## Finding the pressure that gives NbAs (I4_1md) a chosen elastic constant C33

At which pressure does the elastic constant C33 of NbAs (I4_1md) reach 278.87 GPa, within 2.00 GPa? This section answers the question with PBEsol calculations in VASP. Calculations are available at 0, 2.5, 5 and 10 GPa and at no other settings.

We start at 5 GPa. This gives 257.11 GPa.
That is too low. To find out which way to move, a second run at 0 GPa is needed. It gives 235.65 GPa.
The last two runs define a straight line, which crosses the target at about 10.1 GPa. At 10 GPa, the nearest available setting, the result is 277.58 GPa.
This meets the tolerance, and the search finishes.

Here is an overview of all the runs, given in the same order as they were made.

```
pressure (GPa)	C33 (GPa)
5	257.11
0	235.65
10	277.58
```